The aim was to identify, among 16 crystals with the wurtzite structure, a crystal whose maximum zone-centre phonon frequency without LO shift is 285.76 cm⁻¹ to within 20.00 cm⁻¹, with each candidate calculated in turn by PET-OMAD-S in UPET.

From earlier calculations, the bulk modulus is available for all candidates. These values are listed below.

| candidate | bulk modulus (GPa) |
|---|---|
| CuI | 48.51 |
| GaP | 77.15 |
| GaN | 182.24 |
| HgS | 58.27 |
| GaSb | 47.69 |
| InAs | 52.36 |
| CuBr | 53.62 |
| AlN | 192.97 |
| CdTe | 40.51 |
| InSb | 45.27 |
| GeSn | 47.44 |
| CdSe | 51.29 |
| LiI | 14.44 |
| AlSb | 52.28 |
| BP | 162.46 |
| AlAs | 70.34 |

The choice among the candidates is guided by earlier results for crystals with the wurtzite structure, in which a higher bulk modulus mostly came with a higher maximum zone-centre phonon frequency without LO shift. Calculated first, GeSn has a maximum zone-centre phonon frequency without LO shift of 226.21 cm⁻¹. The value lies below the target, and the next candidate, HgS, has a higher bulk modulus of 58.27 GPa. It yields 284.62 cm⁻¹. This matches the target of 285.76 cm⁻¹ within the tolerance, so this crystal is the one in question.